### The density of WSnO5 (Pmm2) as a function of pressure, and where it meets the target

We want to find the pressure at which WSnO5 (Pmm2) has a density of 6.9 g/cm³, within 0.1 g/cm³. The runs are done with r2SCAN, using VASP 6.6.1. It is worth stating the constraint explicitly: the only settings available for runs are 0, 4, 8 and 12 GPa.

A first run at 0 GPa yields 6.5 g/cm³.
The value so far is too low. Since pressure raises the density, the next setting should lie on the side this indicates, and so we take 4 GPa, which gives 6.6 g/cm³.
We are closer, though not yet there. Continuing to 8 GPa, we find 6.7 g/cm³.
Since the change went the right way but not far enough, the next run is at 12 GPa. It gives 6.9 g/cm³.
This result is within the tolerance, so the search is finished.